## Adjusting the biaxial strain in the (100) plane to set the in-plane stress of Cu2HgGeS4 (I-42m)

For Cu2HgGeS4 (I-42m), the goal is an in-plane stress of -1.574 GPa within 0.200 GPa, and PBEsol calculations in GPAW are used to find the biaxial strain in the (100) plane that achieves it. Only the settings -2, -1, +1 and +2 % were available for the calculations, and any answer must be drawn from them.

The first run, at -1 %, gives -0.792 GPa.

The value so far was too high. Because more stretching needs more tensile stress, the next run used -2 %, which gave -1.594 GPa. The value is therefore acceptable, and the search concludes after two runs in total.